### A target mean nearest-neighbour distance among crystals that contain boron

The aim is to find, among 15 crystals that contain boron, a crystal whose mean nearest-neighbour distance comes to 2.3801 Å within 0.0300 Å. The mean nearest-neighbour distance of one candidate at a time is calculated with PET-MAD-S 1.6 in UPET 0.3.1.

The known mean atomic masses of the candidates are given in the table that follows.

| candidate | mean atomic mass (u) |
|---|---|
| AlB5As2P4 (P3m1) | 29.56 |
| SiPbB12 (P4/mmm) | 26.07 |
| Al2In2BAs5 (R3m) | 66.90 |
| CoMoB (Pnma) | 55.23 |
| Rh5B4 (P6_3/mmc) | 61.98 |
| ScBO3 (R-3c) | 20.75 |
| Al2GaBSb4 (Cm) | 77.69 |
| MoB (Cmcm) | 53.38 |
| WMoB4 (P-6m2) | 53.84 |
| CuBC4N4 (P-43m) | 17.84 |
| B2SbP (R3m) | 43.59 |
| B4P3N (R3m) | 18.77 |
| GaBSbN (Pmm2) | 54.08 |
| VB2 (P6/mmm) | 24.19 |
| BAs (NiAs type) | 42.87 |

In earlier results for crystals that contain boron, a larger mean nearest-neighbour distance mostly appears together with a higher mean atomic mass, and the search used this relation to decide which candidates to calculate. The first candidate is B4P3N, which gives 1.8179 Å. The result is too low. A crystal with a higher mean atomic mass is chosen next, namely WMoB4, with 53.84 u, and the calculation gives 1.9384 Å. To bring the value up, the search turns to Al2GaBSb4, which has a higher mean atomic mass of 77.69 u. Its result is 2.4806 Å. The last two results, joined by a straight line, point to a mean atomic mass of about 73.27 u. Since Al2In2BAs5 comes nearest among those left, with 66.90 u, it is calculated next and gives 2.3823 Å. This crystal is the one that was looked for, and the search stopped here.